Which of the crystals of space group C2/m reaches a target volume per atom

Among 15 crystals of space group C2/m, we look for a crystal whose volume per atom equals 9.9 Å³ within 0.5 Å³. Each candidate is calculated in turn with r2SCAN in the unnamed code.

Each candidate's mean atomic mass, known in advance, appears in the table below.

```
candidate    mean atomic mass (u)
Sc3GaIn2N6                   43.2
Ti3Pb2O8                     52.8
Zr6C5N                       51.8
V3MoO8                       31.4
HfZn3Al2Ga                   71.2
Ce3HfO8                      60.6
In2NiPd                      98.7
LaCS                         61.0
WAs2                        111.2
VO2                          27.6
Zn2Pb3Te4Se                 134.2
Li2PdPt2SN8                  46.8
Ba2Sn3O8                     58.4
Sc4Al3N7                     25.6
Zn2CdC3N6                    30.3
```

The choice follows a trend from earlier results for crystals of space group C2/m: those with a higher mean atomic mass mostly show a larger volume per atom.

1. Starting with Zn2CdC3N6, we find a volume per atom of 11.4 Å³.
2. This is too high, so we turn to a crystal with a lower mean atomic mass: Sc4Al3N7, with 25.6 u, gives 10.1 Å³.

Sc4Al3N7 meets the target with 10.1 Å³, after two runs.